To find which of 9 crystals of space group P-6m2 has a minimum direct gap of 3.324 eV within 0.100 eV, I calculated the minimum direct gap for one candidate at a time with PBEsol in the unnamed code. Here are the mean nearest-neighbour distances of the candidates, taken from calculations done before:

| candidate | mean nearest-neighbour distance (Å) |
|---|---|
| KSrCO3F | 1.8242 |
| CaLa3As3S | 2.8829 |
| SrLa3As3S | 2.9075 |
| SnSiO4 | 1.6863 |
| LaLuO3 | 2.2855 |
| BaLa3As3S | 2.9354 |
| AlGaIn2O6 | 1.9629 |
| Pb6SeS5 | 2.8876 |
| YAlN2 | 2.1513 |

Looking at earlier results for crystals of space group P-6m2, the ones with a larger mean nearest-neighbour distance mostly show a smaller minimum direct gap, so the mean nearest-neighbour distance serves as a guide in the choice. For KSrCO3F, the first one tried, the minimum direct gap is 4.186 eV. The result is above the target, so I moved to a crystal with a larger mean nearest-neighbour distance, namely YAlN2 (2.1513 Å). That gives 0.398 eV. Drawing a straight line through the last two points, the target sits near a mean nearest-neighbour distance of 1.8986 Å. The closest remaining crystal is AlGaIn2O6, at 1.9629 Å, which gives 2.124 eV. So the search ends without a hit. Going by the results so far and the rule that guided the search, the crystal we want should have a mean nearest-neighbour distance between 1.8242 Å and 1.9629 Å, but none of the candidates left untried falls in that window. The closest we got was KSrCO3F's, at 4.186 eV, after three runs.